For Al4As3P (Pmm2), the biaxial strain in the (001) plane giving a mean nearest-neighbour distance of 2.472 Å, to within 0.001 Å, was sought through a series of calculations with RPBE in VASP. Calculations could be carried out only at 0, +0.75, +1.5 and +2.25 %.

A first calculation at 0 % yielded 2.452 Å. It was known that stretching a crystal usually moves its atoms apart. As the value was too low, +1.5 % was chosen next, and it gave 2.466 Å. A linear estimate from the last two runs gave about +2.14 %, and the calculation was therefore made at +2.25 %, the nearest setting, yielding 2.472 Å. The target of 2.472 Å was thereby met within the tolerance, and the search ended after three runs.

A record of all runs, kept in the order in which they were made, follows.

<table>
<tr><th>strain (%)</th><th>mean nearest-neighbour distance (Å)</th></tr>
<tr><td>0</td><td>2.452</td></tr>
<tr><td>1.5</td><td>2.466</td></tr>
<tr><td>2.25</td><td>2.472</td></tr>
</table>